We seek the pressure at which LaSe (rock salt) has a density of 6.874 g/cm³, to within 0.020 g/cm³. The density is calculated with PBEsol using Quantum ESPRESSO. Consider only 0, 1.5, 3 and 6 GPa, since runs at any other setting are not possible here.

We begin at 1.5 GPa and obtain 6.756 g/cm³.

The current result is too low. It is known that pressure raises the density. The search therefore moves to 3 GPa, which gives 6.872 g/cm³. Since this agrees with the target 6.874 g/cm³ within the tolerance, the search stops here.